At which biaxial strain in the (0001) plane does Sr2TaBiO6 (R-3) have a band gap of 2.27 eV? We accept a deviation of 0.01 eV. The calculations use PBEsol in VASP 6.6.1. Pick the setting from this list: 0, +1, +2 and +3 %. Other values cannot be run.

Run 1 is at 0 %. We get 2.33 eV.

The result of the first run, at an end setting, is too high. This leaves settings on one side only. So +2 % is the next choice. It gives 2.21 eV.

We draw a straight line through the last two results. It meets the target at about +1.0 %. We run at +1 %, the closest setting we have, and get 2.27 eV.

We are close enough to 2.27 eV now, so we stop. In total we made three runs.